Selection of a crystal from films with (110) faces that contain boron for a set work function

The question addressed was which of 8 films with (110) faces that contain boron would have a work function of 4.54 eV with a tolerance of 0.02 eV. Calculations with PBEsol in GPAW were performed on one candidate at a time.

Earlier calculations had already provided the mean nearest-neighbour distance for each candidate, as shown below.

| candidate | crystal structure | film | mean nearest-neighbour distance (Å) |
|---|---|---|---|
| BP(110) | zinc blende | 4.8 Å | 1.9225 |
| MoB4(110) | Immm | 7.6 Å | 1.8229 |
| LaB6(110) | Pm-3m | 5.8 Å | 1.8692 |
| ScTaB2(110) | Pmn2_1 | 8.4 Å | 2.0669 |
| BeAlB(110) | half-Heusler | 8.7 Å | 2.1083 |
| BaB6(110) | Pm-3m | 12.0 Å | 1.9000 |
| SrB6(110) | Pm-3m | 11.8 Å | 1.8732 |
| FeCoB(110) | Fmmm | 5.3 Å | 2.0368 |

The choice of candidates was guided by earlier results for films with (110) faces that contain boron, in which the work function was mostly smaller where the mean nearest-neighbour distance was larger.

1. The search began with MoB4(110), which gave a work function of 5.10 eV.
2. Being too high, the result led to the choice of BP(110), a crystal with a larger mean nearest-neighbour distance of 1.9225 Å, which yielded 5.96 eV.
3. For BP(110), the result moved in the wrong direction, so the mean nearest-neighbour distance alone did not determine the outcome. To lower the result, a candidate with a larger mean nearest-neighbour distance was selected, namely ScTaB2(110) (2.0669 Å). It gave 3.83 eV.
4. A linear estimate based on the last two results gave a mean nearest-neighbour distance of about 2.0188 Å. The candidate FeCoB(110), with 2.0368 Å, was closest and resulted in 4.54 eV.

This result identified the crystal that had been sought, after four runs.